Which of 9 crystals that contain indium has a mean nearest-neighbour distance of 1.53 Å, to within 0.02 Å? To answer this, the mean nearest-neighbour distance is calculated with r2SCAN in the unnamed code for one candidate at a time. The following table lists the candidates together with their known mean atomic mass.

\begin{tabular}{lrr}
\hline
candidate & structure & mean atomic mass (u) \\
\hline
Al3Ga2InP6 & P3m1 & 43.4 \\
InPt5As & P4/mmm & 166.4 \\
In5Sb2P3 & R3m & 91.1 \\
In4Br3Cl & Cm & 91.8 \\
InBO3 & R-3c & 34.7 \\
YGa6InN8 & C2/m & 45.9 \\
MgInAgSe3 & Cm & 80.7 \\
GaIn3N4 & R3m & 58.8 \\
NbInPb2O6 & Amm2 & 71.8 \\
\hline
\end{tabular}

For crystals that contain indium, earlier results suggest that a higher mean atomic mass usually accompanies a larger mean nearest-neighbour distance, and the candidates are chosen with this in mind.

The first calculation, for GaIn3N4, gives a mean nearest-neighbour distance of 2.08 Å. The result lies above the target. A candidate with a lower mean atomic mass is therefore selected, namely InBO3, at 34.7 u, and its calculation yields 1.54 Å. The result matches the target of 1.53 Å, so this crystal is the one sought.